Matching a desired effective electron mass within a set of crystals of space group P-6m2

The question here is which of 13 crystals of space group P-6m2 has an effective electron mass of 0.67 mₑ, within 0.02 mₑ. The effective electron mass is calculated with r2SCAN in GPAW 26.7.0, one candidate at a time. The following table gives the band gap of the candidates, as found in earlier calculations.

\begin{tabular}{lr}
\hline
candidate & band gap (eV) \\
\hline
RbCaCO3F & 4.975 \\
BeAl2P2S & 0.737 \\
SrAgCO3F & 2.344 \\
NaSrCO3F & 4.176 \\
Ca2PBr & 1.676 \\
RbZnCO3F & 1.708 \\
BeIn2P2S & 0.460 \\
CaZnO2 & 1.264 \\
KCaCO3F & 4.979 \\
Ba2Na2CS & 0.548 \\
RbSrCO3F & 4.792 \\
Sc2BeP2S & 0.739 \\
KSrCO3F & 4.737 \\
\hline
\end{tabular}

The choice is guided by a trend seen in earlier results for crystals of space group P-6m2: a larger band gap mostly comes with a larger effective electron mass. The first candidate is BeIn2P2S, and its effective electron mass comes out as 0.38 mₑ. This is too low, so we turn to a crystal with a larger band gap: NaSrCO3F, with 4.176 eV. It gives 0.66 mₑ. This crystal is the one we were looking for, found after two runs.